**Finding a wanted band gap among crystals of two elements**

Among 9 crystals of two elements, we look for a band gap of 1.58 eV, with a tolerance of 0.08 eV. The band gap is calculated with vdW-DF-cx in SIESTA, one crystal after another. The mean nearest-neighbour distance of each candidate is known from previous calculations and is given in the table.

| candidate | structure | mean nearest-neighbour distance (Å) |
|---|---|---|
| Ni2W3 | P4/mmm | 2.63 |
| AlAu2 | I4/mmm | 2.74 |
| PtSi2 | fluorite | 2.52 |
| PbF4 | I4/mmm | 2.09 |
| Ge5Sn | I-4m2 | 2.54 |
| SiC | R3m | 1.90 |
| SiGe | Pmma | 2.41 |
| ZnCl2 | P4_2/nmc | 2.31 |
| Ge2Sn | I-4m2 | 2.60 |

For crystals of two elements, earlier results suggest that as the mean nearest-neighbour distance rises, the band gap tends to fall. That helps in choosing which candidate to try.

1. First we calculate ZnCl2 and obtain 3.87 eV.
2. We need a lower value, so we choose AlAu2 with its larger mean nearest-neighbour distance of 2.74 Å. It gives 0.00 eV.
3. From the last two results, a linear estimate suggests a mean nearest-neighbour distance of about 2.56 Å. We take Ge5Sn, the nearest remaining crystal at 2.54 Å, and get 0.00 eV.
4. That falls short. A crystal with a smaller mean nearest-neighbour distance is next, namely SiGe at 2.41 Å, giving 0.25 eV.

We did not find the crystal we were looking for. The results and the guiding rule narrow the mean nearest-neighbour distance down to the range from 2.31 Å to 2.41 Å, yet no untried candidate on our list sits inside it. Of everything computed, SiGe's value of 0.25 eV came closest.